The search determines the share of P replaced by As at which the mean nearest-neighbour distance of AlGaPN (R3m) reaches 2.060 Å to within 0.001 Å, using MACE-MPA-0 calculations in MACE 0.3.16. The computed data cover only the settings 0, 25, 50, 75 and 100 %.

The first run, at 0 %, gives 2.051 Å.

A value below the target at the outermost setting leaves settings on one side only. The next, 25 %, yields 2.055 Å.

A linear estimate places the target at about 56 %. The run at the nearest setting, 50 %, yields 2.059 Å.

This meets the target within the tolerance and concludes the search.

The runs described above are listed below in the order performed.

\begin{tabular}{lr}
\hline
share replaced (\%) & mean nearest-neighbour distance (Å) \\
\hline
0 & 2.051 \\
25 & 2.055 \\
50 & 2.059 \\
\hline
\end{tabular}